### Setting pressure for a target density in Ta3As5 (Pmmm)

This entry seeks the pressure at which Ta3As5 (Pmmm) has a density of 11.454 g/cm³. A deviation of 0.040 g/cm³ is accepted. The runs use r2SCAN in VASP. Runs are available only at the following settings: 0, 4, 8 and 12 GPa.

Starting at 0 GPa gives a value of 11.169 g/cm³. It is known that pressure raises the density. The value reached so far is too low. The next run therefore uses 8 GPa. Its result is 11.723 g/cm³. A straight line through the two latest points reaches the target at roughly 4.1 GPa. The setting 4 GPa comes closest. The run there gives 11.457 g/cm³. The result matches the target of 11.454 g/cm³ within the tolerance. The search stops after three runs.

The runs are summarized below. The rows follow the sequence of calculations.

```
pressure (GPa)	density (g/cm³)
0	11.169
8	11.723
4	11.457
```